Sought: one of 12 crystals that contain arsenic with an elastic constant C11 of 91.6 GPa, within 5.0 GPa. Candidates are calculated one at a time with PET-OMAD-S in UPET 0.3.1.

Earlier calculations provide the volume per atom listed below for each candidate.

\begin{tabular}{lr}
\hline
candidate & volume per atom (Å³) \\
\hline
ZnSiAs2 (I-42d) & 21.4 \\
CaBe2As2 (P-3m1) & 17.3 \\
InMo6As (Pm-3) & 15.5 \\
AlAg2Ru2As (P4mm) & 16.3 \\
NaAsF6 (Fm-3m) & 17.1 \\
InCdAsS (R3m) & 26.6 \\
NaLiAsPN4 (I-4) & 11.0 \\
Ga2InAsP2 (I-4m2) & 22.7 \\
AlIn2As2P (P3m1) & 25.5 \\
NaZnAs (P4/nmm) & 20.0 \\
Al3Ga2As5 (R3m) & 22.8 \\
BSi2As (I-42d) & 16.1 \\
\hline
\end{tabular}

Within crystals that contain arsenic, earlier results show volume per atom and elastic constant C11 mostly moving in opposite directions, a larger volume per atom with a lower elastic constant C11. This guides the search. The search starts with NaLiAsPN4, which gives 226.9 GPa. This is too high, so the next candidate has a larger volume per atom: CaBe2As2, with 17.3 Å³. It gives 152.7 GPa. Following a linear estimate, the target should lie at a volume per atom of about 22.5 Å³. No remaining crystal is closer to this than Ga2InAsP2, at 22.7 Å³. Its result is 122.8 GPa. The value lies above the target, so AlIn2As2P is chosen for its larger volume per atom, 25.5 Å³. It yields 106.5 GPa. Too high. Next is a crystal with a larger volume per atom: InCdAsS, at 26.6 Å³. It gives 91.3 GPa. This meets the target within the tolerance, so the search ends here with this crystal.